For 8 crystals of space group Imma that contain sulfur, the question is which one has a maximum zone-centre phonon frequency without LO shift of 292 cm⁻¹, give or take 2 cm⁻¹. The maximum zone-centre phonon frequency without LO shift of each candidate is calculated in turn with PET-MAD-S 1.6 in UPET 0.3.1. Each candidate's volume per atom comes from earlier calculations and is shown in the following table.

```
candidate	volume per atom (Å³)
PdMoS4	19.23
MoGeS4	19.97
HfSnTe2S2	27.56
TiSnS4	21.83
HfSnS4	23.45
PtSnS4	22.40
PtMoS4	19.53
PdPbS2	22.54
```

The choice of candidates follows a pattern seen in earlier results for crystals of space group Imma that contain sulfur: a larger volume per atom mostly comes with a lower maximum zone-centre phonon frequency without LO shift.

1. For TiSnS4, the first candidate, the result is 366 cm⁻¹.
2. Too high. The search turns to HfSnTe2S2, whose volume per atom of 27.56 Å³ is larger, and finds 292 cm⁻¹.

The search ends here, since this crystal meets the target of 292 cm⁻¹.